This search runs through 9 crystals of three elements, one revPBE+D3(BJ) calculation in SIESTA 5.4.2 at a time, until a minimum direct gap of 2.0 eV, within 0.1 eV, turns up.

The table below shows the formation energy of every candidate, taken from earlier calculations.

\begin{tabular}{lr}
\hline
candidate & formation energy (eV/atom) \\
\hline
Rb2ICl (P4/mmm) & -2.15 \\
Mg4As2Se (P-6m2) & -0.49 \\
RbClO3 (R3m) & -0.77 \\
RbCuO (I4/mmm) & -0.87 \\
CaZn2As2 (P-3m1) & -0.62 \\
ZnAu2O4 (I4\_1/amd) & -0.19 \\
Zn3Se2S (I-4m2) & -0.60 \\
Ag2HgI4 (I-4) & -0.51 \\
ZnSnN2 (Pna2\_1) & -0.13 \\
\hline
\end{tabular}

The search draws on a trend in earlier results for crystals of three elements. Those with a higher formation energy mostly show a smaller minimum direct gap. First up is ZnSnN2, yielding 0.3 eV. To raise the value, we try RbCuO, with a formation energy of −0.87 eV/atom, which is lower. It returns 1.3 eV. That is too low, so we pick a crystal with a lower formation energy: Rb2ICl, with −2.15 eV/atom. It gives 3.9 eV. The search rule and the data collected over three runs agree on where to look: a formation energy between −2.15 eV/atom and −0.87 eV/atom. The list of untried candidates, however, holds nothing in that interval, and the search ends there. Of all the crystals tested, RbCuO comes closest, with 1.3 eV.